# Biaxial strain in the (100) plane as a route to a target volume per atom in CdHg2S3 (Cm)

The aim is to find the biaxial strain in the (100) plane at which CdHg2S3 (Cm) has a volume per atom of 24.687 Å³, within 0.050 Å³. Each run is a Stillinger-Weber calculation in LAMMPS. Runs can only be done at -3, -2, -1 and 0 %.

At 0 %, the first value is 25.032 Å³.
The current result is too high, and stretching a crystal usually gives it more volume. The search therefore continues with -2 %, which gives 24.409 Å³.
A linear estimate from the last two runs points to about -1.1 %. The closest setting on offer is -1 %. It gives 24.721 Å³.
That meets the target within the tolerance, so the search finishes with three runs.

All runs are collected here in the order they were carried out.

| strain (%) | volume per atom (Å³) |
|---|---|
| 0 | 25.032 |
| -2 | 24.409 |
| -1 | 24.721 |